At which biaxial strain in the (100) plane does NbAlPb2O6 (P4/mmm) have a band gap of 0.95 eV, within 0.01 eV? To find out, we run PBE calculations in SIESTA at several settings. Calculations are available only at -1, 0, +1 and +2 %, so the answer has to be chosen from among these settings.

The search opens with a run at 0 %, which gives 0.86 eV. This is too low, and with a single run it is not clear which way to go, so a second run is made at +1 %. It gives 0.95 eV. The result agrees with 0.95 eV to within the tolerance, and no further runs are needed.